We want a crystal with a band gap of 0.831 eV, within 0.060 eV, from a list of 11 crystals that contain selenium. Method: r2SCAN, program: GPAW, one candidate per run. The table below gives the formation energy of each candidate, taken from earlier calculations.

| candidate | formation energy (eV/atom) |
|---|---|
| Cu3AsSe4 (P-43m) | -0.187 |
| Cd8TeSe7 (C2/m) | -0.607 |
| SnPb5Se3S3 (C2/m) | -0.628 |
| Cu2HgPbSeS3 (Cm) | -0.309 |
| Cd2Pb6Se5S3 (Pm) | -0.659 |
| PtSnSe (P2_13) | -0.634 |
| ZnIn2Se4 (I-42m) | -0.759 |
| Cd2PbTe2Se (Imm2) | -0.494 |
| Cd6SeS5 (Cm) | -0.808 |
| SrLi4Se2Br2 (P4/mmm) | -1.686 |
| CdPb3Te2Se2 (Cm) | -0.550 |

For crystals that contain selenium, past results show formation energy and band gap mostly moving in opposite directions: a higher formation energy, a smaller band gap. That steers the search. Starting with PtSnSe: 0.576 eV. That falls short. Trying a lower formation energy with ZnIn2Se4 (-0.759 eV/atom) gives 1.348 eV. The linear estimate points to a formation energy of about -0.675 eV/atom. Closest among the rest is Cd2Pb6Se5S3, with -0.659 eV/atom. Result: 0.846 eV. So this crystal is the one the search was after. Done after three runs.